Among 13 crystals of four elements, the search looks for an effective electron mass of 0.40 mₑ, allowing 0.02 mₑ. Each candidate is calculated separately with LDA in VASP. Previous calculations provide the following minimum direct gap for the candidates.

| candidate | structure | minimum direct gap (eV) |
|---|---|---|
| AlGaAg2Te4 | I-4 | 0.7 |
| Na2TaNbO6 | P4/mmm | 2.0 |
| Cd6Te3SeS2 | Cm | 0.4 |
| ZrTi2Pb3O9 | Cm | 2.3 |
| MgZn2CdO4 | P3m1 | 0.6 |
| Sr2HfTiO6 | P4/m | 2.6 |
| ZrHfNi2Sn2 | R3m | 0.9 |
| RbNaPb2Cl6 | P4/mmm | 1.5 |
| ZnCu2SiS4 | I-42m | 1.3 |
| ZnAl2Se2S2 | Cmm2 | 2.2 |
| Ga4In4Se7S | P3m1 | 0.4 |
| ZnIn2SiO6 | I4/m | 1.1 |
| Zn3Cd2Te4Se | Imm2 | 0.7 |

The search is guided by earlier results for crystals of four elements, in which a larger minimum direct gap mostly came with a larger effective electron mass.

The calculation for Zn3Cd2Te4Se comes first and yields 0.07 mₑ.

Too low. A crystal with a larger minimum direct gap is chosen, Na2TaNbO6 (2.0 eV), and gives 0.39 mₑ.

The search ends with this crystal.